## Setting the band gap of MoN2 (P6_3/mmc) by varying the strain along [1-100] under uniaxial stress

At which strain along [1-100] under uniaxial stress does the band gap of MoN2 (P6_3/mmc) come to 0.99 eV, within 0.01 eV? This is determined with PBEsol in Quantum ESPRESSO 7.5. Calculations are available for 0, +0.8, +1.6 and +2.4 % only.

The first calculation, at 0 %, results in 1.08 eV. A value that is too high was obtained in the first run, which used the extreme setting. Only one side is therefore left, and +0.8 % is run next, giving 1.04 eV. A linear estimate from the last two runs places the target at about +1.80 %, so the nearest available setting, +1.6 %, is used. It gives 0.99 eV. With this, the tolerance is satisfied. In total, three runs were made.